### Searching among crystals that contain tungsten for a chosen minimum direct gap

The task is to find, among 12 crystals that contain tungsten, one whose minimum direct gap equals 1.100 eV to within 0.050 eV. Candidates are calculated one after another with LDA, using GPAW. The atomic positions and cell shapes come from a prior relaxation at the rev-vdW-DF2 level. As a guide, the following table gives the mean atomic mass of each crystal, already known.

```
candidate	structure	mean atomic mass (u)
WMo3Se8	Pmm2	91.95
WMoS4	P-6m2	68.01
W3MoSe8	P-6m2	106.60
W2Mo2Te5S3	Pm	107.81
WMoSe4	Pmma	99.28
WS2	P6_3/mmc	82.65
WMoSe2S2	P3m1	83.64
HgWTeO6	P-42_1m	67.56
W4Te7Se	P3m1	142.29
WMo3Te8	P-6m2	124.37
WTeSe	P-6m2	130.14
CrWS4	P-6m2	60.68
```

Earlier results for crystals that contain tungsten show that those with a higher mean atomic mass mostly have a smaller minimum direct gap, and this guides the choice among the candidates.

1. The first calculation, for W4Te7Se, yields 0.680 eV.
2. With the value below the target, WTeSe is chosen for its lower mean atomic mass of 130.14 u. Its result is 0.656 eV.
3. Contrary to expectation, WTeSe lies further from the target. The mean atomic mass alone does not decide the outcome, and the search goes on. With the value below the target, W2Mo2Te5S3 is chosen for its lower mean atomic mass of 107.81 u. Its result is 0.322 eV.
4. Here the rule of thumb fails: W2Mo2Te5S3 moves the result away from the target, showing that the mean atomic mass does not tell the whole story. The search carries on. Since the value is too low, the next candidate should have a lower mean atomic mass. HgWTeO6, with 67.56 u, gives 2.529 eV.
5. A linear estimate from the last two results gives a mean atomic mass of about 93.62 u. WMo3Se8 is nearest among those left. Its mean atomic mass is 91.95 u, and it gives 1.060 eV.

At 1.060 eV, the value for WMo3Se8 satisfies the requirement, after five runs in all.